The target was a mean nearest-neighbour distance of 2.5312 Å, within 0.0009 Å, for GeSe (single layer), to be reached by choosing the biaxial strain in its plane. The calculations were done with PBE in VASP. Only -3, -1.5, 0, +1.5 and +3 % were available as settings for the runs.

At +1.5 %, the first result was 2.5359 Å.

The value was above the target. With only one run the direction was unknown, so a second run followed at −1.5 %, giving 2.5451 Å.

From the last two runs, a linear estimate placed the target near +3.0 %. The closest setting that could be used was +3 %, where the value was 2.5317 Å.

This met the target within the tolerance. In all, three runs were made.